The band gap of AlGaO3 (C2/m) as a function of biaxial strain in the (010) plane, and where it meets the target

For AlGaO3 (C2/m), we look for the biaxial strain in the (010) plane that brings the band gap to 2.89 eV, allowing a tolerance of 0.02 eV. Each run is a calculation with PBEsol in VASP. The geometry of each crystal comes from an earlier relaxation with PBE. We should keep in mind that runs can only be made at the following settings: 0, +1.2, +2.4 and +3.6 %.

We begin at +2.4 % and obtain 2.73 eV.

The value is below the target. With a single point the direction is not yet known, so a second run follows at +1.2 %. It gives 2.89 eV.

This is within the tolerance, and the search is complete after two runs.